# A search among crystals of space group Pmm2 for a chosen estimated Vickers hardness

Calculations in the unnamed code with PBEsol give the estimated Vickers hardness of one candidate at a time. The search covers 15 crystals of space group Pmm2. The target is 9.05 GPa, within 0.20 GPa.

Earlier calculations give the volume per atom of each candidate. The table lists them.

| candidate | volume per atom (Å³) |
|---|---|
| In6Sb3AsP2 | 30.266 |
| Si7C | 17.130 |
| GaIn5SbP5 | 25.824 |
| Al5InP6 | 21.188 |
| Al3SbAsP | 23.905 |
| Al2Ga4AsP5 | 20.623 |
| Al3BAsP3 | 18.582 |
| Ga2In2Sb3As | 29.910 |
| Si7Ge | 20.343 |
| Al3InSbAsP2 | 24.229 |
| In6Sb5P | 32.934 |
| SiSn | 26.729 |
| GaInAsP | 23.951 |
| Si5Ge3 | 20.960 |
| Al5InAs6 | 23.622 |

The choice is guided by earlier results. In crystals of space group Pmm2, a larger volume per atom mostly comes with a lower estimated Vickers hardness.

First up: Si7C, with an estimated Vickers hardness of 10.19 GPa.

Too high. We move to a larger volume per atom and pick Si7Ge (20.343 Å³). The result is 9.12 GPa.

The search ends with Si7Ge. Its value of 9.12 GPa lies within the tolerance. Total: two runs.